This memo reports a search for the biaxial strain in the (0001) plane at which BaLiP (P-62m) has a volume per atom of 25.818 Å³, to within 0.040 Å³. All runs use PBE+D3(BJ) in SIESTA. Runs are available only at 0, +0.8, +1.6 and +2.4 %.

A first calculation at 0 % returns 25.030 Å³. Current result: too low. It is known that stretching a crystal usually gives it more volume. That points to +0.8 %, which gives 25.289 Å³.

On a linear estimate the target lies at about +2.43 %. Running at the nearest available setting, +2.4 %, yields 25.818 Å³. Since this is within tolerance, the search ends after three runs.

All runs described above are listed below in the order they were made.

| strain (%) | volume per atom (Å³) |
|---|---|
| 0 | 25.030 |
| 0.8 | 25.289 |
| 2.4 | 25.818 |